Formation energy across crystals that contain mercury

The question is which of 12 crystals that contain mercury has a formation energy of -0.3606 eV/atom, within 0.0500 eV/atom. I calculated the formation energy for one candidate at a time, with PBE+D3(BJ) in the unnamed plane-wave code.

This table lists the known mean atomic mass of every candidate.

```json
[
  {"candidate": "MgHgH3F", "structure": "Amm2", "mean atomic mass (u)": 41},
  {"candidate": "ZnHgH3F", "structure": "Amm2", "mean atomic mass (u)": 48},
  {"candidate": "Hg2AsCl", "structure": "R3m", "mean atomic mass (u)": 128},
  {"candidate": "Zr2CdHgP3Cl3", "structure": "Cm", "mean atomic mass (u)": 69},
  {"candidate": "ZnHgSn2O4", "structure": "P4/nmm", "mean atomic mass (u)": 71},
  {"candidate": "ZnHgTeSe", "structure": "Pmm2", "mean atomic mass (u)": 118},
  {"candidate": "Mg2HgGeO4", "structure": "R3m", "mean atomic mass (u)": 48},
  {"candidate": "Mg2CuHgO4", "structure": "R3m", "mean atomic mass (u)": 47},
  {"candidate": "CaHgH3F", "structure": "Amm2", "mean atomic mass (u)": 44},
  {"candidate": "ZnHgTeSe", "structure": "R3m", "mean atomic mass (u)": 118},
  {"candidate": "HgSO4", "structure": "Pmn2_1", "mean atomic mass (u)": 49},
  {"candidate": "HgO", "structure": "P3_221", "mean atomic mass (u)": 108}
]
```

Among crystals that contain mercury, a higher mean atomic mass mostly goes with a higher formation energy. That is what earlier results show. It guided my choice here. I started with ZnHgTeSe (Pmm2), which gives -0.1214 eV/atom. That is too high. So the next candidate has a lower mean atomic mass: HgO, at 108 u. It gives -0.3460 eV/atom. This is the one. The search among the crystals stops here.